## Finding a given density among crystals of space group P4/mmm that contain nitrogen

Which of 8 crystals of space group P4/mmm that contain nitrogen has a density of 9.83 g/cm³, within 0.08 g/cm³? The density is calculated with SevenNet-0 in SevenNet, one candidate at a time.

The mean atomic mass is known for every candidate. It is given below:

```
candidate  mean atomic mass (u)
NbVN2                     42.97
YGaN2                     46.66
ZrTiN2                    41.78
HfGeN2                    69.78
Fe2Co2N                   48.71
YInN2                     57.94
ZrTi2NbN4                 41.99
Cd2Fe6CN                  58.59
```

The choice is guided by earlier results. For crystals of space group P4/mmm that contain nitrogen, a higher mean atomic mass mostly means a higher density.

Cd2Fe6CN is calculated first and gives 8.35 g/cm³. The result is below the target, so we pick a crystal with a higher mean atomic mass. This is HfGeN2, with 69.78 u. It yields 9.79 g/cm³. This is within the tolerance. The search is complete.